**Which of the films with (11-20) faces meets a target electron affinity**

We look for the crystal among 10 films with (11-20) faces whose electron affinity is 3.79 eV, within 0.07 eV, and calculate the electron affinity of one candidate at a time with HSEsol in the unnamed code. We take the geometries from an earlier relaxation with r2SCAN.

Previous calculations fix the band gap of every candidate. The table below gathers these results.

```
candidate          crystal structure             film  band gap (eV)
Y2GaInN4(11-20)                 R-3m            8.4 Å            1.7
AlInBiAs(11-20)                  R3m           20.1 Å            0.6
In4CdSb4S(11-20)                 R3m            6.8 Å            0.9
HgZnTe2(11-20)                   R3m            6.7 Å            1.8
In5Sb2AsP2(11-20)                R3m            8.7 Å            1.4
Si3Sn(11-20)                    P3m1  4.0 Å, H-capped            3.4
Cs2O(11-20)                     R-3m            8.2 Å            1.7
NaCrS2(11-20)                   R-3m            8.8 Å            1.2
Ga4SbAsP2(11-20)                 R3m           10.2 Å            1.2
Ga2BSbAs2(11-20)                P3m1            7.8 Å            1.3
```

Earlier results for films with (11-20) faces show that those with a larger band gap mostly have a smaller electron affinity, and this guides the choice of the next candidate. The search starts with Y2GaInN4(11-20), whose electron affinity comes out at 2.60 eV. Since the value is too low, the search moves to In4CdSb4S(11-20), whose band gap is smaller at 0.9 eV. Its result is 4.22 eV. Too high, so we pick a crystal with a larger band gap. The choice is Ga4SbAsP2(11-20), at 1.2 eV, which gives 4.09 eV. To bring the result down, the next candidate is In5Sb2AsP2(11-20), whose band gap of 1.4 eV is larger. It gives 3.82 eV. This crystal fits the target of 3.79 eV, and the search concludes after four runs in total.